### Screening of crystals that contain nitrogen for a specified minimum direct gap

We sought to identify which of 13 crystals that contain nitrogen has a minimum direct gap of 1.78 eV, to within 0.10 eV, by calculating the minimum direct gap of one candidate at a time with vdW-DF2 in SIESTA. The crystal structures used in these calculations had previously been relaxed with PBEsol.

For each candidate the mean atomic mass is already available, and the values are listed below.

| candidate | mean atomic mass (u) |
|---|---|
| Y2Sc4InN7 (I4mm) | 40.75 |
| KBeN (Cmce) | 20.71 |
| BeCuN (P2_1/c) | 28.86 |
| Zr3Si3N8 (P-6) | 33.57 |
| ScGaN2 (P3m1) | 35.67 |
| Si5GeN8 (Pm) | 23.22 |
| GaN (wurtzite) | 41.87 |
| ScAl2N3 (P3m1) | 23.49 |
| Hf3Ge3N8 (R3) | 61.82 |
| Si3Ge3N8 (P-6) | 29.59 |
| YSc2Ga3N6 (C2) | 39.34 |
| YTlGe2N4 (I-4) | 61.82 |
| Ge3Sn3N8 (R3) | 49.01 |

In previous work on crystals that contain nitrogen, crystals with a higher mean atomic mass were found for the most part to have a smaller minimum direct gap. This observation informed the order in which candidates were examined. The search started with Y2Sc4InN7, yielding 0.26 eV. The result lies below the target. The next candidate, ScAl2N3, has a lower mean atomic mass (23.49 u) and gave 3.02 eV. Fitting a straight line to the last two results suggests a mean atomic mass of roughly 31.24 u. Si3Ge3N8, at 29.59 u, is the closest of the candidates left and gave 3.34 eV. The calculation for Si3Ge3N8 moved the result in the wrong direction, showing that other factors besides the mean atomic mass play a part. The search went on. Since the value was too high, YSc2Ga3N6 was calculated next, its mean atomic mass of 39.34 u being higher. The result was 1.72 eV. As the value lies within the tolerance, this is the crystal sought, found after four runs.